In this example we search among 9 crystals that contain calcium. The goal is a formation energy of -1.2056 eV/atom, within 0.0700 eV/atom. We run PBE+D3(BJ) calculations in CP2K, one candidate after another. We already know the mean nearest-neighbour distance for every candidate from earlier calculations. Here they are.

```
candidate	mean nearest-neighbour distance (Å)
Ca2Hg3Si (R-3m)	3.050
Ca4PI5 (I4/mmm)	2.972
Ca2TeSe (P4/nmm)	2.972
Ca2SiO4 (P2_1/c)	1.833
SrCa3Zn2N4 (Amm2)	2.073
CaCd2Sb2 (P-3m1)	2.950
CaSi (rock salt)	2.994
CaAg (Cmcm)	3.002
CaMg2 (P6_3/mmc)	3.215
```

Earlier work on crystals that contain calcium gives us a hint. If the mean nearest-neighbour distance is larger, the formation energy is mostly higher as well. We follow this hint when choosing.

First we calculate CaSi. The result is 0.2115 eV/atom. The target is lower than this. We move to a crystal with a smaller mean nearest-neighbour distance. That is SrCa3Zn2N4, at 2.073 Å. The result is -0.7450 eV/atom. This result is too high. So we pick a crystal with a smaller mean nearest-neighbour distance. We choose Ca2SiO4, whose mean nearest-neighbour distance is 1.833 Å. It gives -3.1319 eV/atom. This search ends without finding the wanted crystal. The results so far narrow the mean nearest-neighbour distance down to a range. The search rule narrows it in the same way. That range runs from 1.833 Å to 2.073 Å. No untried candidate has a mean nearest-neighbour distance inside it. The closest we came was SrCa3Zn2N4, at -0.7450 eV/atom.